Search over biaxial strain in the (10-10) plane for TiIn3O6 (R3): the maximum atomic spin moment should come to 0.279 μB within 0.004 μB. Calculations: PBE, Quantum ESPRESSO. Calculations can be done at -2.4, -1.2, 0, +1.2 and +2.4 % only.

The first run, at 0 %, gives 0.246 μB. Below target. To find the direction, a second run at -1.2 %: 0.266 μB. Drawing a straight line through the last two results gives about -2.0 %. -2.4 % is the nearest setting and yields 0.277 μB. That is near enough to 0.279 μB, so the search ends after three runs.